### A target electronic permittivity among crystals of two elements

Target: an electronic permittivity of 4.209, within 0.200, among 14 crystals of two elements. Each candidate is calculated with r2SCAN in the unnamed plane-wave code, one after the other.

Earlier calculations provide the minimum direct gap for the candidates as follows.

```
candidate    structure  minimum direct gap (eV)
MgF2          fluorite                      8.0
MgH2              Pa-3                      3.9
Y2S3             P-3m1                      2.5
TiO2             Fd-3m                      3.8
MgH2              Pnma                      4.1
In2O3             R-3c                      1.8
Li3N            P6/mmm                      1.7
ScN           P6_3/mmc                      1.6
RbH          rock salt                      3.3
GeO2            P6_222                      4.1
GeC               P3m1                      3.5
MgS          rock salt                      4.6
GaN          NiAs type                      2.3
GaN        zinc blende                      2.2
```

The choice of candidate follows a trend from earlier results for crystals of two elements: where the minimum direct gap is larger, the electronic permittivity is mostly lower. The first run, for GeO2, yields an electronic permittivity of 2.602. The result is too low, so the next candidate has a smaller minimum direct gap: GaN (NiAs type), with 2.3 eV. It gives 7.795. The last two results define a straight line that meets the target at a minimum direct gap of about 3.5 eV. The nearest remaining candidate, GeC at 3.5 eV, yields 7.586. Since the value is above the target, a crystal with a larger minimum direct gap is chosen next. This is MgH2 (Pa-3), at 3.9 eV, and it gives 4.117. The value meets the target 4.209 within the tolerance, so this crystal is the result of the search.